We seek the biaxial strain in the (001) plane that brings the minimum direct gap of HfSnPb2O6 (P4/m) to 2.132 eV, within 0.007 eV, using LDA calculations in SIESTA. All structures were first relaxed with PBEsol. Runs can be made only at -2.25, -1.5, -0.75 and 0 %.

Run 1 (0 %): 2.269 eV.

Since the first run already sat at an end of the range and came out too high, every remaining candidate lies on one side of it. Next: -0.75 %. Result: 2.233 eV.

The linear estimate is about -2.85 %, and the nearest setting available is -2.25 %. It gives 2.134 eV.

This is close enough to the target, and the search ends here after three runs.

Table of runs, in the order performed:

| strain (%) | minimum direct gap (eV) |
|---|---|
| 0 | 2.269 |
| -0.75 | 2.233 |
| -2.25 | 2.134 |